For CaSn3 (Cu3Au type), we look for the biaxial strain in the (001) plane that gives an in-plane stress of -1.3 GPa within 0.1 GPa. The in-plane stress is calculated with PBEsol, using Quantum ESPRESSO. Only the following settings can be used in a run: -1.5, -0.75, +0.75 and +1.5 %.

The first run, at +1.5 %, gives 1.0 GPa. The next run uses +0.75 % and gives 0.6 GPa. This choice follows from two facts: the value so far is too high, and more stretching needs more tensile stress. The last step went the right way but not far enough. The next run is further on, at -0.75 %. It gives -0.7 GPa. A linear estimate from the last two runs puts the target near -1.44 %. We use the closest available setting, -1.5 %. It gives -1.3 GPa. No further runs are needed, because this value is within the tolerance. In total, the search took four runs.